This example searches among 11 crystals of two elements. The goal is a mean nearest-neighbour distance of 2.7261 Å, within 0.0200 Å. Each run calculates one candidate with PBE in CP2K. Each candidate comes with a known mean atomic mass, shown in the table.

| candidate | mean atomic mass (u) |
|---|---|
| SiSn (C2/m) | 73 |
| AlW (P4/mmm) | 105 |
| NbAs (NiAs type) | 84 |
| WSi2 (P6/mmm) | 80 |
| Si9C (Cm) | 26 |
| Pd3Ir (Cu3Au type) | 128 |
| In2O3 (R-3) | 56 |
| Si3Ge4 (R3m) | 54 |
| SnC (R-3m) | 65 |
| Al3W2 (Fmmm) | 90 |
| WSe3 (P-42_1m) | 105 |

What do earlier results tell us? For crystals of two elements, the mean nearest-neighbour distance is mostly larger when the mean atomic mass is higher. We pick candidates with this in mind.

First we calculate NbAs. This gives 2.6441 Å. Too low. We move to a higher mean atomic mass and choose Al3W2 (90 u). This gives 2.6923 Å. We are too low. A crystal with a higher mean atomic mass should help. AlW has 105 u and gives 2.7125 Å. This matches the target of 2.7261 Å, so this crystal is the answer.